### Finding the pressure that gives Li2NF (P-6m2) a desired density

Here the question is at which pressure the density of Li2NF (P-6m2) comes to 2.50 g/cm³ (within 0.02 g/cm³). Calculations with PBEsol in VASP provide the answer. Runs are available at 0, 5, 10 and 15 GPa and at no other settings.

The first run, at 0 GPa, gives 2.22 g/cm³. The value so far is too low. Since pressure raises the density, the next run moved to 10 GPa, which gave 2.51 g/cm³.

That result lies within the tolerance, and no further runs were needed. The search took two runs in total. An interpolation between the runs places a value of exactly 2.50 g/cm³ at roughly 9.66 GPa.